Target density in crystals of space group I-42d

Target: a density of 5.80 g/cm³, within 0.09 g/cm³. Candidates: 9 crystals of space group I-42d. Method: PBE+D3 in CP2K, one candidate at a time.

The table lists the mean atomic mass of each candidate. These values are already known.

```
candidate,mean atomic mass (u)
MgSiP2,29
AgInTe2,119
SnSe2,92
MgSiAs2,51
GaCuSe2,73
GaCuS2,49
MgSiN2,20
AgGaS2,60
SnS2,61
```

Among crystals of space group I-42d, a higher mean atomic mass mostly goes with a higher density. Earlier results show this, and the search uses it.

First we calculate SnS2. The density is 3.69 g/cm³. The result is below the target. Next is AgInTe2, whose mean atomic mass is higher, at 119 u. It gives 5.84 g/cm³. This is the one that was looked for. The search stops after two runs.